PBEsol calculations in VASP locate the pressure that gives ZrHfMo4 (F-43m) a mean nearest-neighbour distance of 2.75 Å, within 0.01 Å. The setup permits calculations at 0, 5, 10 and 15 GPa and at no other settings.

Starting at 10 GPa, the result is 2.77 Å.

The current result is too high, and pressure usually brings the atoms closer together. The search therefore tries 15 GPa next and obtains 2.75 Å. The result lies within the tolerance, which ends the search after two runs.